# Which pressure brings the shortest interatomic distance of LaCoO3 (cubic perovskite) to its target value

For LaCoO3 (cubic perovskite) we set out to find the pressure at which its shortest interatomic distance reaches 1.895 Å, within 0.001 Å, by calculation with PBEsol in the unnamed plane-wave code. Only the settings -2, -1, 0, 0.3, 0.7, 1.5, 3, 5, 7.5 and 10 GPa were available for runs, and no values between them have been computed.

The search opened with a run at 0 GPa, which gave 1.889 Å. Since pressure usually brings the atoms closer together, and the value found so far was too low, the search shifted to −2 GPa, where the result was 1.895 Å. Since this is within the tolerance, the search was complete.